We want the mean nearest-neighbour distance of SnO (single layer) to come to 2.280 Å, within 0.001 Å, by changing the strain along a shortest lattice vector under uniaxial stress. Calculations with PBE in SIESTA 5.4.2 show when it does. Keep in mind that runs can be done at 0, +1.2, +2.4 and +4.8 % and nowhere in between.

A first run at 0 % gives 2.284 Å. The first result, taken at an end of the range, was too high. That leaves settings on one side only, so we go on with +2.4 %, which yields 2.271 Å. A straight line through the last two runs reaches the target at about +0.7 %. The nearest available setting is +1.2 %, which gives 2.277 Å. No setting hits the target. The neighbours 0 % and +1.2 % give results on either side of 2.280 Å, but neither is within the tolerance. The closer one is +1.2 %, with 2.277 Å. A straight line between the two reaches 2.280 Å at about +0.7 %.

Here are all the runs from this text, in the order they were carried out.

| strain (%) | mean nearest-neighbour distance (Å) |
|---|---|
| 0 | 2.284 |
| 2.4 | 2.271 |
| 1.2 | 2.277 |